Among 10 films with (10-10) faces, we seek a crystal whose electron affinity equals 2.966 eV to within 0.090 eV. Candidates are calculated one after the other with revTPSS, using VASP 6.6.1. The crystal structures had previously been relaxed with PBEsol. From earlier calculations, the band gap of the candidates is as follows.

```
candidate,crystal structure,film,band gap (eV)
CdTe(10-10),–,"12 Å, Te at the surface",1.473
BeO(10-10),wurtzite,9.3 Å,5.893
ZnBe3Cd2Te3Se3(10-10),P31m,12.2 Å,1.958
HgS(10-10),P6_3mc,3.6 Å,1.012
CdS(10-10),wurtzite,14.3 Å,1.552
Si(10-10),P6_3/mmc,"10.0 Å, H-capped",0.795
Cd3Te2S(10-10),–,"12 Å, S at the surface",1.290
AlN(10-10),wurtzite,8.1 Å,2.703
Cd3Te2Se(10-10),–,"12 Å, Se at the surface",1.393
GeC(10-10),wurtzite,"14.0 Å, H-capped",2.431
```

Earlier results for films with (10-10) faces show that those with a larger band gap mostly have a smaller electron affinity. This guides the choice of the next candidate.

The first calculation, for Si(10-10), yields an electron affinity of 3.847 eV. Since the value is too high, the search moves to a larger band gap and takes ZnBe3Cd2Te3Se3(10-10) (1.958 eV), which yields 3.514 eV. The value lies above the target. Choosing a larger band gap, the next candidate is AlN(10-10) at 2.703 eV, giving 2.940 eV. With this result the search among the crystals is complete, after three runs.